Among 10 crystals of four elements, we look for one with a band gap of 2.274 eV within 0.100 eV. The band gap is calculated for one candidate at a time with vdW-DF-cx in SIESTA. The geometries used here come from an earlier relaxation with r2SCAN. Below, each candidate is listed with its known mean atomic mass.

| candidate | structure | mean atomic mass (u) |
|---|---|---|
| InGe3H3O6 | R3m | 33.2 |
| ZrSi3Ge2C2 | P3m1 | 43.1 |
| Ti4Co7Si3Ge3 | R3m | 53.3 |
| LaYAl2O6 | P4/mmm | 37.8 |
| CsInMoS4 | F-43m | 67.4 |
| ScGe3H3O6 | R3m | 27.8 |
| Sc2AlInO6 | P-6m2 | 32.8 |
| ScAu2BiO4 | P-3m1 | 89.0 |
| Hf2GeSnO8 | Pmmn | 56.4 |
| Co5IrWMo | Amm2 | 95.8 |

Among crystals of four elements, a higher mean atomic mass mostly goes with a smaller band gap. This is known from earlier results. We use it to choose the next candidate.

1. The first calculation, for CsInMoS4, gives 1.021 eV.
2. Since the value is too low, ZrSi3Ge2C2 is taken next for its lower mean atomic mass of 43.1 u. The result is 0.000 eV.
3. Against expectation, the result for ZrSi3Ge2C2 is further from the target. The mean atomic mass gives only a rough guide. Since the value is too low, Sc2AlInO6 is taken next for its lower mean atomic mass of 32.8 u. The result is 2.430 eV.
4. A linear estimate from the last two results places the target near a mean atomic mass of 33.5 u. The closest remaining candidate is InGe3H3O6, at 33.2 u, which gives 2.251 eV.

The result agrees with the target of 2.274 eV within the tolerance. This crystal is the one looked for.